The elastic constant C44 of crystals that contain gadolinium: locating a chosen value

Among 9 crystals that contain gadolinium, the aim is to find one with an elastic constant C44 of 23.8 GPa, within 3.0 GPa, by calculating the elastic constant C44 with PET-OMat-S in UPET for one candidate after another.

Values of the mean nearest-neighbour distance for all candidates are available from earlier calculations and appear below.

| candidate | structure | mean nearest-neighbour distance (Å) |
|---|---|---|
| KGdCr2O6 | P4/mmm | 2.064 |
| GdLuTe2 | R-3m | 3.050 |
| NaGdInHg | P4/nmm | 3.216 |
| Gd2AgGe2 | P4/mbm | 2.779 |
| Li2GdIn | Heusler | 2.996 |
| GdYN2 | P4/mmm | 2.471 |
| GdInPb | P6_3/mmc | 3.206 |
| GdMgHgPt | F-43m | 3.033 |
| GdYPt2Sn2 | R3m | 2.879 |

Since earlier results for crystals that contain gadolinium show a larger mean nearest-neighbour distance mostly going with a lower elastic constant C44, the candidates are chosen accordingly. Calculated first, GdMgHgPt gives 1.2 GPa. Too low a result calls for a smaller mean nearest-neighbour distance, and Gd2AgGe2, with 2.779 Å, gives 58.4 GPa. On a straight line through the two latest results, the target lies near a mean nearest-neighbour distance of 2.933 Å. Among the remaining candidates, GdYPt2Sn2 (2.879 Å) is closest and yields 22.2 GPa. Since this is within the tolerance of the target value, this crystal is the one that was looked for, found after three runs.